## Biaxial strain in the (001) plane as a control on the density of Si3Bi (Im-3m)

We sought the biaxial strain in the (001) plane at which the density of Si3Bi (Im-3m) reached 5.74 g/cm³ to within 0.02 g/cm³, using PBEsol calculations in GPAW. The available runs covered -1, 0, +1 and +2 % and no other settings.

At 0 %, the first result was 5.96 g/cm³. The result so far was too high. It is known that stretching a crystal usually lowers its density, so +2 % was chosen next and gave 5.75 g/cm³. That result lay close enough to the target of 5.74 g/cm³, so no further runs were made.